Sought: a crystal among 11 rhenium-doped crystals with a substitution energy of 2.3 eV, to within 0.1 eV. Calculations use r2SCAN in VASP, one candidate after another. Earlier calculations supply the distance to the site's neighbours for all candidates, which are listed here.

\begin{tabular}{lrrr}
\hline
candidate & crystal structure & defect & mean distance to neighbours (Å) \\
\hline
WMoSi3Ge & P4mm & Re-doped, cell of 24 atoms & 2.6275 \\
HfW2 & cubic Laves & Re-doped, cell of 24 atoms & 2.6664 \\
CrSi2 & P6\_222 & Re-doped, cell of 27 atoms & 2.5539 \\
AlRu & CsCl type & Re-doped, cell of 32 atoms & 2.5723 \\
CoSi2 & fluorite & Re-doped, cell of 24 atoms & 2.2960 \\
Nb3Mo13 & Pm-3m & Re-doped, cell of 32 atoms & 2.7358 \\
MoP & WC type & Re-doped, cell of 36 atoms & 2.4467 \\
CdTe & zinc blende & Re-doped, cell of 32 atoms & 2.5993 \\
CoWP & Pnma & Re-doped, cell of 24 atoms & 2.7410 \\
W2MoSi6 & C222 & Re-doped, cell of 36 atoms & 2.6173 \\
InAs & zinc blende & Re-doped, cell of 32 atoms & 2.4065 \\
\hline
\end{tabular}

The choice rests on earlier results for rhenium-doped crystals, in which a larger distance to the site's neighbours mostly comes with a lower substitution energy.

1. Calculated first, Re-doped Nb3Mo13 gives a substitution energy of -0.1 eV.
2. That lies below the target. Choosing a smaller distance to the site's neighbours leads to Re-doped InAs, at 2.4065 Å, which gives 3.1 eV.
3. Linear estimate from the last two results: a distance to the site's neighbours of about 2.4888 Å. The closest remaining candidate is Re-doped MoP, at 2.4467 Å, giving 0.8 eV.

After three runs, the search ends without a match. The results and the search rule point to a distance to the site's neighbours between 2.4065 Å and 2.4467 Å, and none of the remaining untried candidates lies in that range. The closest was Re-doped InAs, with 3.1 eV.